Using r2SCAN in the unnamed plane-wave code, runs on LaSO (Cmce) are made at several values of strain along [100] under uniaxial stress until the transverse strain comes to 0.356 %, within 0.040 %. The accessible settings are limited to -1.5, -0.75, +0.75 and +1.5 %, and the answer is therefore confined to these values.

At -0.75 %, the result was 0.186 %.

The present result is too low, and because a crystal that is stretched in one direction usually shrinks across it, the appropriate side of the range is clear. The next run, at -1.5 %, returned 0.376 %. This result falls within the accepted tolerance around the target of 0.356 %. No further setting was tested.